Calculations with VASP at the PBEsol level are applied to 14 crystals of space group C2/m, one at a time, to find a crystal whose effective hole mass is 1.61 mₑ within 0.05 mₑ.

Earlier calculations provide the minimum direct gap for every candidate, as summarised below.

```
candidate   minimum direct gap (eV)
HfGeN2                        1.175
Cu2Ag2TeO6                    0.634
Sc2GaBiN4                     1.805
AgBiO2                        1.874
Cs2CuAgO2                     1.255
CaH2CS3Cl                     0.413
YSc6InN8                      0.311
BaCa3O4                       2.948
V2ZnO6                        2.200
Hf2Al2O7                      3.431
Si3CO8                        3.079
Mg3CdO4                       2.695
YSc3In2N6                     0.653
HfCu2Se3                      0.559
```

Earlier results for crystals of space group C2/m point to a common trend: where the minimum direct gap is larger, the effective hole mass is mostly larger as well. This relation guided the choice of candidates.

The search starts with YSc6InN8, for which the calculation gives 0.38 mₑ.

Because the last value is too low, Mg3CdO4 is chosen next for its larger minimum direct gap of 2.695 eV, yielding 1.18 mₑ.

The value lies below the target, which points to a candidate whose minimum direct gap is larger. For Hf2Al2O7, with 3.431 eV, the result is 1.61 mₑ.

This crystal is therefore the one that was sought, and the search ended there.